At which biaxial strain in the (001) plane does the volume per atom of La2ZnAgSb4 (P-4m2) reach 26.531 Å³, to within 0.040 Å³? We answer this with PBE calculations in Quantum ESPRESSO. Runs are possible only at the following settings: -3, -2, -1 and 0 %.

At 0 %, the first result is 26.669 Å³.
So far the result is too high, and stretching a crystal usually gives it more volume. That points to −2 % as the next setting. It gives 26.211 Å³.
A linear estimate from the last two runs puts the target near −0.6 %. We run at −1 %, the closest setting available, and get 26.451 Å³.
There is no setting that works here. The target of 26.531 Å³ falls between the results for −1 % and 0 %, two neighbouring settings, and both miss it by more than the tolerance. −1 % is nearer, at 26.451 Å³. A straight-line estimate gives about −0.6 %.